### Determination of the pressure at which VHgPb3P4 (P-43m) reaches a specified volume per atom

The question addressed here is what pressure gives VHgPb3P4 (P-43m) a volume per atom of 25.863 Å³, within 0.200 Å³. It is answered by a sequence of PET-MAD-S 1.6 calculations in UPET. Calculations are available only at the following settings: 0, 2, 4, 6 and 8 GPa.

Starting at 0 GPa, the value obtained is 27.334 Å³. So far the result is too high. It is known that pressure lowers the volume per atom. The search therefore moves to 4 GPa, which yields 25.526 Å³. The target thus lies between the results at 0 GPa and 4 GPa, so the next run is made at 2 GPa, between the two. It gives 26.353 Å³. Between the neighbouring settings 2 GPa and 4 GPa the result passes the target of 25.863 Å³, but neither setting comes within the tolerance. The setting 4 GPa gives the closest value, 25.526 Å³. Interpolating linearly, the target would be reached at roughly 3.2 GPa.

The table that follows gathers all of the runs described above, in their original order.

```
pressure (GPa),volume per atom (Å³)
0,27.334
4,25.526
2,26.353
```